## Finding a crystal with the wanted maximum gap near the Fermi level among point defects in crystals that contain aluminium

Among 9 point defects in crystals that contain aluminium, we look for one with a maximum gap near the Fermi level of 4.438 eV, to within 0.100 eV. Each candidate is calculated in turn, with PBEsol in the unnamed code.

For reference, these are the changes in volume per atom of the candidates from earlier calculations.

| candidate | crystal structure | defect | change in volume (%) |
|---|---|---|---|
| Al2O3 | R-3c | Ce-doped, cell of 40 atoms | 4.75 |
| AlP | zinc blende | Cl-doped, cell of 54 atoms | 0.16 |
| AlSb | zinc blende | As-doped, cell of 54 atoms | 0.46 |
| AlN | wurtzite | Se-doped, cell of 48 atoms | 3.92 |
| AlAs | zinc blende | Sn-doped, cell of 54 atoms | 0.68 |
| AlCuS2 | I-42d | Pb-doped, cell of 32 atoms | 3.24 |
| AlGaInSb3 | Cm | Si-doped, cell of 36 atoms | −1.48 |
| Sc2AlGaN4 | I-4 | In-doped, cell of 32 atoms | 2.36 |
| LaAlO3 | R-3c | Er-doped, cell of 40 atoms | −0.81 |

Earlier results give a guide for point defects in crystals that contain aluminium: when the change in volume per atom is larger, the maximum gap near the Fermi level is mostly larger as well.

The first candidate is Er-doped LaAlO3, and its maximum gap near the Fermi level comes out as 3.233 eV.

Too low, so we move to a larger change in volume per atom and try Sn-doped AlAs (0.68 %), which gives 1.203 eV.

Sn-doped AlAs does not follow the rule of thumb, as its result lies further from the target. So the change in volume per atom alone does not settle it, and we continue. Since the result is below the target, we pick Ce-doped Al2O3, with a larger change in volume per atom of 4.75 %. Result: 4.501 eV.

This is the crystal we were looking for, found after three runs.